The question in this section is which of 10 crystals that contain tantalum has a volume per atom of 19.4 Å³, to within 0.4 Å³. The volume per atom was calculated one candidate at a time with r2SCAN in VASP.

The mean atomic mass of each candidate is already known and is listed in the table below.

| candidate | structure | mean atomic mass (u) |
|---|---|---|
| TaRu | CsCl type | 141.0 |
| TaAgO3 | R-3c | 67.4 |
| Ta3N | I4/mmm | 139.2 |
| Ta2H | C2/m | 121.0 |
| Ta2Ga | cubic Laves | 143.9 |
| Ta2Si | I4/mcm | 130.0 |
| Ta2In | antifluorite | 158.9 |
| TaSi2 | Pn-3m | 79.0 |
| TaSn | P4/mmm | 149.8 |
| TaO4F | I-4 | 44.0 |

In earlier results for crystals that contain tantalum, the mean atomic mass and the volume per atom mostly rise together, with a higher mean atomic mass going with a larger volume per atom, and this guided the choice.

The calculation for Ta3N, the first candidate, gives 15.3 Å³.

The result falls short of the target, so Ta2In was chosen for its higher mean atomic mass (158.9 u). It gives 22.0 Å³.

A linear estimate based on the last two results suggests a mean atomic mass of about 151.3 u. Of the remaining crystals, TaSn (149.8 u) lies nearest to this, and its result is 19.6 Å³.

Since this is within the tolerance, the search ended here with the crystal that was being looked for, having needed three runs.